## A scan over the share of Te replaced by Se to reach a wanted bulk modulus for CdTe (zinc blende)

This search asks which share of Te replaced by Se gives CdTe (zinc blende) a bulk modulus of 37.8 GPa, within 0.5 GPa. The calculations are done with PBE in VASP. Runs can be done at 0, 25, 50, 75 and 100 %, but not at any setting in between or beyond.

Our starting point is 100 %, which gives 45.2 GPa. The value from the first run, taken at one end of the settings, is too high. Settings on one side are all that is left to try. Next comes 75 %, giving 42.6 GPa.

Drawing a straight line through the last two points puts the target near 29 %, so we run at 25 %, the closest setting available, and get 37.6 GPa. This result is close enough, so no further runs are needed.

The table below lists every run described above, in the order in which they were made.

```
share replaced (%)	bulk modulus (GPa)
100	45.2
75	42.6
25	37.6
```